# Searching crystals that contain manganese for a target net spin moment per atom

The target is a net spin moment per atom of 1.62 μB, with a tolerance of 0.06 μB. We compute candidates from 12 crystals that contain manganese one after the other, using revPBE in GPAW. We take the crystal structures as relaxed with PBE and do not relax them again.

Before the search starts, we list the density of states near the Fermi level of each candidate from earlier calculations.

```
candidate	DOS within 0.2 eV of the Fermi level (states/eV per atom)
MnMoP2 (P-3m1)	0.525
MnFeCo2 (Cmm2)	1.268
Mn6GaPbC2 (P4/mmm)	0.755
Ba2TaMnO6 (P4/mmm)	0.074
Mn6GeSn (P4/mmm)	1.054
TiMnPb2O6 (P4/mmm)	0.145
Mn2NiAuSb2 (R3m)	0.226
MnCo2Pd (P4mm)	0.695
MnCrO4 (Cmmm)	0.306
MnFeNi2 (P4/mmm)	0.757
Mn3FeSi4 (R3)	0.701
NbMn2AlS6 (R3)	0.312
```

For crystals that contain manganese, earlier results link a higher density of states near the Fermi level with a larger net spin moment per atom in most cases. The next choice relies on this.

The first candidate is MnMoP2, and its net spin moment per atom comes out as 0.40 μB. To raise the result, we pick MnFeCo2, whose density of states near the Fermi level is higher at 1.268 states/eV per atom. The calculation gives 1.93 μB. From a linear estimate through the last two points, the target lies at a density of states near the Fermi level of about 1.117 states/eV per atom. Mn6GeSn, at 1.054 states/eV per atom, comes closest and returns 1.59 μB. The value meets the target of 1.62 μB within the tolerance, so this crystal is the one we want.